Strain along [100] under uniaxial stress and the mean nearest-neighbour distance of AlInSbP (P-4m2)

SevenNet-l3i5 calculations in SevenNet 0.13.0 locate the strain along [100] under uniaxial stress that gives AlInSbP (P-4m2) a mean nearest-neighbour distance of 2.560 Å, within 0.001 Å. We can run calculations only at -3, -2, -1 and 0 %.

We start at 0 % and obtain 2.576 Å. The current result is too high, and stretching a crystal usually moves its atoms apart. The search therefore tries −2 % next and obtains 2.566 Å.

The linear estimate from the last two runs puts the target near −3.2 %. We run the closest setting, −3 %, and get 2.561 Å. That meets the target of 2.560 Å within the tolerance, and the search stops.